The search covers 14 crystals that contain gallium, of which one with a maximum zone-centre phonon frequency without LO shift of 297.1 cm⁻¹, to within 20.0 cm⁻¹, is required. Each candidate is calculated individually with PBE+D3(BJ) in VASP 6.6.1.

The volume per atom of each candidate is known from earlier calculations and is listed below.

| candidate | structure | volume per atom (Å³) |
|---|---|---|
| GaAs | NiAs type | 19.0 |
| AlGaB2N4 | P-6m2 | 11.4 |
| Ga2Se3 | R-3m | 21.2 |
| GaAlN2 | P-4m2 | 11.0 |
| GaInSe2 | P-6m2 | 26.8 |
| GaInTeSe | P3m1 | 29.7 |
| GaTlTeSe | P-6m2 | 30.3 |
| GaInSb2 | R3m | 31.9 |
| GaAlP2 | P-4m2 | 20.2 |
| Ga2SeS | P6_3mc | 23.0 |
| GaInTeSe | P-3m1 | 29.6 |
| LiGaNCl | R3m | 13.2 |
| GaIn3Te4 | Pm | 33.7 |
| GaIn3Te2Se2 | P3m1 | 30.7 |

In earlier results for crystals that contain gallium, the volume per atom and the maximum zone-centre phonon frequency without LO shift mostly move in opposite directions, those with a larger volume per atom having a lower maximum zone-centre phonon frequency without LO shift. This serves as a guide to the choice. GaTlTeSe is calculated first and gives 274.4 cm⁻¹. Since the value falls short of the target, the next candidate should have a smaller volume per atom. The choice falls on GaInTeSe (P-3m1) (29.6 Å³), which gives 248.2 cm⁻¹. Contrary to the rule of thumb, the calculation for GaInTeSe (P-3m1) moves the result away from the target, so factors other than the volume per atom must play a part. The search continues. To raise the result, the search moves to a smaller volume per atom, selecting GaInSe2 (26.8 Å³). The value obtained is 289.0 cm⁻¹. This identifies the crystal sought, and the search concludes after three runs.